**Screening films that contain germanium for a given ionisation energy**

The search looks among 14 films that contain germanium for one with an ionisation energy of 4.592 eV, within 0.100 eV. Each candidate is calculated in turn with PBE in GPAW 26.7.0.

The following table shows the band gap for each candidate, taken from earlier calculations.

<table>
<tr><th>candidate</th><th>crystal structure</th><th>film</th><th>band gap (eV)</th></tr>
<tr><td>Si3Ge2(100)</td><td>C2/m</td><td>5.7 Å, H-capped</td><td>1.6</td></tr>
<tr><td>Si3Ge2C(100)</td><td>Imm2</td><td>3.6 Å</td><td>0.8</td></tr>
<tr><td>Ge2SnTeSe2(11-20)</td><td>P3m1</td><td>6.2 Å</td><td>0.7</td></tr>
<tr><td>GeSe2O6(010)</td><td>P2_1/c</td><td>7.0 Å</td><td>3.3</td></tr>
<tr><td>SiGe2Sn(110)</td><td>I-42d</td><td>8.4 Å, H-capped</td><td>1.0</td></tr>
<tr><td>Ge3C(11-20)</td><td>P6_3mc</td><td>7.3 Å</td><td>0.2</td></tr>
<tr><td>Si3Ge(11-20)</td><td>R3m</td><td>5.9 Å, H-capped</td><td>1.5</td></tr>
<tr><td>Ge2Sn(11-20)</td><td>P3m1</td><td>8.6 Å, H-capped</td><td>0.6</td></tr>
<tr><td>SiGe(11-20)</td><td>R3m</td><td>6.0 Å, H-capped</td><td>1.5</td></tr>
<tr><td>GeO2(0001)</td><td>P3_121</td><td>9.6 Å</td><td>3.3</td></tr>
<tr><td>Al4GeO8(001)</td><td>C2/m</td><td>7.6 Å</td><td>1.7</td></tr>
<tr><td>GeSiC2(110)</td><td>I-42d</td><td>9.5 Å, H-capped</td><td>2.2</td></tr>
<tr><td>SiGe5(010)</td><td>Imm2</td><td>18.2 Å, H-capped</td><td>0.5</td></tr>
<tr><td>Si2Ge3O10(001)</td><td>–</td><td>7 Å, Si at the surface</td><td>0.6</td></tr>
</table>

For films that contain germanium, earlier results link a larger band gap with a higher ionisation energy in most cases. The choice of the next candidate followed this rule.

The first calculation, for GeSe2O6(010), gives 7.450 eV.

The result is above the target. So the next candidate has a smaller band gap: Si3Ge(11-20), at 1.5 eV. It gives 4.823 eV.

The value is too high. The search moves to a smaller band gap. SiGe2Sn(110), with 1.0 eV, gives 4.590 eV.

With 4.590 eV, SiGe2Sn(110) meets the target. The search ends here.